Which of these 10 films that contain indium comes to an ionisation energy of 4.790 eV within 0.040 eV? Candidates are taken one at a time, with PBE calculations in the unnamed plane-wave code. Values of mean nearest-neighbour distance already calculated for the candidates:

\begin{tabular}{lrrr}
\hline
candidate & crystal structure & film & mean nearest-neighbour distance (Å) \\
\hline
CuInS2(11-20) & P6\_3/mmc & 7.9 Å & 2.2543 \\
Al2Ga2InSb5(11-20) & R3m & 4.5 Å & 2.6645 \\
Al3InSb2P2(010) & Cm & 10.6 Å & 2.4666 \\
AlGaInAs3(010) & Imm2 & 10.4 Å & 2.5084 \\
AlInSbAs(11-20) & P3m1 & 15.3 Å & 2.5722 \\
In3Sb2As(010) & Imm2 & 20.7 Å & 2.7456 \\
Ga3InSb2As2(11-20) & P3m1 & 6.4 Å & 2.5595 \\
MgAlInO4(11-20) & R3m & 8.3 Å & 1.9271 \\
GaInAsN(11-20) & R3m & 5.7 Å & 2.1016 \\
AlInP2(11-20) & R3m & 4.0 Å & 2.3662 \\
\hline
\end{tabular}

For films that contain indium, earlier data show a lower ionisation energy mostly accompanying a larger mean nearest-neighbour distance. That trend informs which candidate comes next.

Starting with Al3InSb2P2(010): 5.141 eV.

As the result is above the target, the next candidate should have a larger mean nearest-neighbour distance. Al2Ga2InSb5(11-20), at 2.6645 Å, comes out at 4.949 eV.

Above target, hence a candidate with a larger mean nearest-neighbour distance: In3Sb2As(010), with 2.7456 Å, giving 4.554 eV.

Search ended with nothing in range. To reach 4.790 eV, the crystal would need a mean nearest-neighbour distance somewhere between 2.6645 Å and 2.7456 Å, judging by the results so far and the rule we have followed. No untried candidate falls there. Best result: 4.949 eV, for Al2Ga2InSb5(11-20).